## Debye temperature among crystals of space group I4/mmm

Among 13 crystals of space group I4/mmm, find one with a Debye temperature of 295.8 K to within 10.0 K. Each candidate needs its own MACE-MPA-0 calculation in MACE.

Earlier calculations give the mean nearest-neighbour distance of each candidate. They are listed below.

\begin{tabular}{lr}
\hline
candidate & mean nearest-neighbour distance (Å) \\
\hline
BaO2 & 1.890 \\
MnAl2Ni3 & 2.501 \\
Cu2Ir & 2.598 \\
K5Sr2As3 & 3.364 \\
Ba4TiNbSn2O12 & 2.219 \\
BaBe2P2 & 2.475 \\
Cs5Sr2As3 & 3.558 \\
Rb5Sr2As3 & 3.474 \\
V8Au & 2.539 \\
SnPb4Se5 & 3.073 \\
Ti4NbN5 & 2.088 \\
Lu5YAl2N2 & 2.517 \\
Na5Au3O4 & 2.197 \\
\hline
\end{tabular}

Earlier results for crystals of space group I4/mmm show a pattern. Those with a larger mean nearest-neighbour distance mostly have a lower Debye temperature. This guides our choice.

1. Our first choice is Rb5Sr2As3. The calculation gives 163.0 K.
2. A smaller mean nearest-neighbour distance should bring the value up. So we try SnPb4Se5, at 3.073 Å. The result is 180.9 K.
3. That is too low. So we pick a crystal with a smaller mean nearest-neighbour distance: Cu2Ir, whose mean nearest-neighbour distance is 2.598 Å. It gives 279.6 K.
4. Drawing a straight line through the last two results suggests a mean nearest-neighbour distance of about 2.520 Å. Next is Lu5YAl2N2, which comes nearest with 2.517 Å. It returns 358.2 K.
5. Too high. The next candidate should have a larger mean nearest-neighbour distance. We take V8Au (2.539 Å), which gives 346.3 K.

Consider where the search has led. The rule we followed, together with the results, puts the mean nearest-neighbour distance of the wanted crystal between 2.539 Å and 2.598 Å. We have no untried candidate in that range, so the search stops. Of all the results, that of Cu2Ir came nearest, at 279.6 K.